Screening crystals that contain platinum for a specified formation energy

The target is a formation energy of -0.635 eV/atom, within 0.030 eV/atom, among 12 crystals that contain platinum. Calculations with PBEsol in GPAW were done for one candidate at a time.

The volume per atom of each candidate is already known from earlier calculations and is listed in the table below.

```
candidate   structure  volume per atom (Å³)
PdPtS2          P-3m1                 16.09
Fe2NiPt          Pmmm                 12.26
Al4NiPtRu2       R-3m                 13.05
Pt2BC2         I4/mmm                 10.33
RbTlPtI6        F-43m                 36.96
NiPtMo2          Pmmm                 13.89
Ti3PtSi4           Pm                 14.53
AlGa7Pt4         Amm2                 17.32
Ti2AgPt        P4/mmm                 15.65
TaPt        CsCl type                 16.58
Al6Cu3Pt           Pm                 15.01
GaPt2Sb        Pmn2_1                 17.69
```

In earlier results for crystals that contain platinum, the volume per atom and the formation energy mostly move in opposite directions, with a larger volume per atom going with a lower formation energy, and this guided the choice.

First, RbTlPtI6 was calculated, and the result is -0.769 eV/atom. As this is too low, a crystal with a smaller volume per atom was needed, and AlGa7Pt4, at 17.32 Å³, gives -0.630 eV/atom. Since this is within the tolerance, the search ended here with the crystal that was being looked for, having needed two runs.